The target was a minimum direct gap of 1.445 eV, within 0.090 eV. The candidates were 11 crystals of three elements. I calculated one at a time, with M11-L in VASP 6.6.1. Before these runs, the structures were relaxed with a different method, r2SCAN.

These are the known mean atomic masses of the candidates:

| candidate | mean atomic mass (u) |
|---|---|
| SiGe5N8 (R-3m) | 35.9 |
| YBiO4 (C2/c) | 60.3 |
| Ge2PN3 (P2_1) | 36.4 |
| ZnSiAs2 (I-42d) | 60.8 |
| ZrSiO4 (I4_1/amd) | 30.6 |
| HfGe5N8 (R-3m) | 46.7 |
| AlCuO2 (P6_3/mmc) | 30.6 |
| NaMgP (P4/nmm) | 26.1 |
| LaBiO4 (C2/c) | 68.6 |
| NaZnP (P4/nmm) | 39.8 |
| Si2PN3 (P2_1) | 21.5 |

The choice follows a trend seen for crystals of three elements: where the mean atomic mass is higher, the minimum direct gap is mostly smaller.

I started with NaZnP, which gave 1.044 eV. The result was below the target. So I went to a lower mean atomic mass and chose Ge2PN3 (36.4 u). That gave 1.471 eV. This one fits, so I stopped here.